This search concerns SiC (zinc blende). We want its band gap to come to 1.14 eV, within 0.02 eV, by choosing the biaxial strain in the (110) plane. Each setting is calculated with PBEsol in Quantum ESPRESSO. The calculations can be done only at -2.25, -1.5, -0.75 and 0 %.

A first run at 0 % gives 1.24 eV.

The first run was made at an extreme setting. Its result was too high. That leaves only the settings on one side. The next choice is -1.5 %, which gives 1.05 eV.

By a straight line through the last two points, the target lies at about -0.79 %. We run at -0.75 %, the nearest setting. This gives 1.15 eV.

The result agrees with 1.14 eV within the tolerance. The search ends after three runs.